Which of 10 crystals of space group R3c has a minimum direct gap of 1.359 eV, to within 0.200 eV? To answer this, the minimum direct gap is calculated for individual candidates in turn, using HSE06 in VASP 6.6.1. Structural relaxation was carried out in advance with PBEsol, not with the method used for the values reported here.

For all candidates, the mean atomic mass is available in advance, as given in the following table.

| candidate | mean atomic mass (u) |
|---|---|
| ScAlO3 | 24.0 |
| ScGaO3 | 32.5 |
| NaTaSe3 | 88.2 |
| ScInO3 | 41.6 |
| NaTaS3 | 60.0 |
| ZnSnO3 | 46.4 |
| NaNbS3 | 42.4 |
| AlInO3 | 38.0 |
| ScCrO3 | 29.0 |
| LiNbO3 | 29.6 |

For crystals of space group R3c, earlier results indicate that the minimum direct gap is mostly smaller where the mean atomic mass is higher. This trend is used to select the next candidate.

For NaTaSe3, the first candidate, the calculated minimum direct gap is 1.094 eV. With the result too low, a candidate with a lower mean atomic mass is selected, namely NaTaS3 at 60.0 u. It yields 1.422 eV. The search is therefore complete, with this crystal as the result after two runs.